Crystals that contain germanium screened by minimum direct gap

Here 8 crystals that contain germanium are searched for a minimum direct gap of 3.24 eV, within 0.10 eV. G0W0@HSE06 runs in VASP 6.6.1 take them one after another. Structures come from an earlier relaxation with r2SCAN+rVV10.

The mean atomic mass is already known for every candidate:

```
candidate    structure  mean atomic mass (u)
GeH4              C2/c                    15
Ge3Te2Se          P3m1                    92
GeH4        P2_12_12_1                    15
ScGe2SbTe5        P3m1                   106
Ge4Te3Se            Pm                    94
ScGe2BiTe5        P3m1                   115
SiGe4C3           Pmm2                    44
GeC           P6_3/mmc                    42
```

Earlier results for crystals that contain germanium show that a higher mean atomic mass mostly goes with a smaller minimum direct gap. This guides the choice.

To begin, ScGe2SbTe5 was calculated. It gives 0.69 eV. The last result is below the target, so the search moves to a lower mean atomic mass. Ge3Te2Se, with 92 u, gives 0.84 eV. Too low. A crystal with a lower mean atomic mass comes next: SiGe4C3, at 44 u. It gives 1.31 eV. To bring the value up, the next candidate has a lower mean atomic mass: GeH4 (C2/c) (15 u). It returns 3.26 eV. Done in four runs: this crystal is the one that was looked for.